This section identifies which of 14 crystals of space group P3m1 has a Fermi velocity of 2.4 ×10⁵ m/s, within 0.2 ×10⁵ m/s. We calculated candidates one by one with WC in FLEUR. We took the structures from earlier relaxations with PBE. The table gives the mean atomic mass, known beforehand for all candidates.

```
candidate  mean atomic mass (u)
AlCoAg                       65
GeSn2C                       81
GaInAsN                      68
NbCrCN                       43
TaNbCN                       75
Ge3C                         57
NbRuN2                       55
AlCoCu                       50
CuAgSnBi                    125
ZnInNiSb                     90
GeSn2Pb                     129
CuAuSnBi                    147
CoCuSnBi                    113
HfMoCN                       75
```

We guided the choice by a trend seen in earlier results for crystals of space group P3m1. Those with a higher mean atomic mass mostly show a higher Fermi velocity.

1. The first candidate is GaInAsN. Its Fermi velocity is 4.0 ×10⁵ m/s.
2. The result exceeds the target. NbCrCN, with its lower mean atomic mass of 43 u, gives 2.6 ×10⁵ m/s.

Its value matches 2.4 ×10⁵ m/s within the tolerance, so this crystal is the one we looked for.